# Finding the biaxial strain in the (001) plane that gives BaZr2PbO6 (Amm2) a chosen strain normal to the plane

Using PBEsol in Quantum ESPRESSO, I searched for the biaxial strain in the (001) plane at which BaZr2PbO6 (Amm2) has a strain normal to the plane of -0.857 %, with a tolerance of 0.200 %. For this part of the report, the only settings that could be modelled were -2.4, -1.2, +1.2 and +2.4 %.

I started at +2.4 %, which gives -1.648 %.

It is known that a crystal that is stretched in a plane usually gets thinner across it. As the result up to this point was too low, this pointed towards +1.2 %, which gave -0.905 %.

This lies close enough to the target of -0.857 %, and the search was therefore stopped after two runs.